**Search over biaxial strain in the (11-20) plane for a target minimum direct gap in AlGa2As2P (P3m1)**

This search looks for the biaxial strain in the (11-20) plane that brings the minimum direct gap of AlGa2As2P (P3m1) to 1.458 eV within 0.020 eV. All runs use G0W0@PBE in ABINIT. All calculations start from structures previously relaxed with r2SCAN. Runs are possible at -1.5, -0.75, 0, +0.75 and +1.5 % only, so the answer has to be one of these settings.

The search begins at 0 %, with a result of 1.599 eV. Since the value is above the target and a single run gives no direction, a second run follows at -0.75 %, giving 1.650 eV. From a linear estimate through the last two runs, the target lies near +2.07 %, so the next run is at +1.5 %, the closest setting available. It gives 1.293 eV. Drawing a straight line through the last two results puts the target at about +0.46 %. Of the available settings, +0.75 % is nearest, and it gives 1.450 eV. That result lies close enough to 1.458 eV, so no further run is needed.